I wanted to find the share of Mo replaced by W at which the volume per atom of TaMoN2 (P-6) reaches 10.97 Å³, within 0.01 Å³, using PBEsol calculations in VASP. In this setup, runs are possible only at 0, 33.3, 66.7 and 100 %.

At 100 %, the first result was 11.05 Å³. Because the first result was too high at the extreme setting, only one side of the range is left to search. I took 66.7 % next and obtained 11.02 Å³.

The linear estimate from the two latest runs is 11 %. Taking the nearest setting, 0 %, I obtained 10.97 Å³. The result lies within the tolerance of the target, so no further runs are needed.